Which share of Na replaced by Ag brings the density of Na3P (ReO3 type) to 2.981 g/cm³? We accept results within 0.200 g/cm³. Each run is done with UPET 0.3.1 at the PET-OMat-S level. Runs can be done at 0, 22.2, 55.6 and 100 % and nowhere else. Any answer has to come from one of these settings.

Run 1 is at 0 % and gives 0.994 g/cm³. Run one sat at the edge of the available settings. The value it gave was too low. So the search can only move one way from here. Next up is 55.6 %, which gives 3.047 g/cm³. The result falls within the tolerance. The search is done, with two runs in total.